Search among 11 crystals of space group P3m1 for a minimum direct gap of 2.4 eV, tolerance 0.1 eV. Method: mBJ in VASP, one candidate per run. Geometry relaxation was done with a different method, PBEsol, before these calculations.

Known mean atomic mass for all candidates:

```
candidate   mean atomic mass (u)
YScInN3                    48.45
YSc2Ga3N6                  39.34
Zn2Cd2SeS3                 66.34
Cd6SeS5                    76.14
LiInS2                     46.47
YScGaN3                    40.93
CdHg2Se3                  125.08
AlGaBN3                    24.92
AlBN2                      16.45
AlGaInP3                   50.74
YScAlN3                    33.81
```

Earlier results for crystals of space group P3m1 show that a higher mean atomic mass mostly goes with a smaller minimum direct gap. This guides the choice.

YSc2Ga3N6 is calculated first and gives 2.2 eV. The value falls short. A crystal with a lower mean atomic mass should help. YScAlN3, at 33.81 u, gives 2.4 eV. The target was 2.4 eV. This crystal meets it, so the search stops.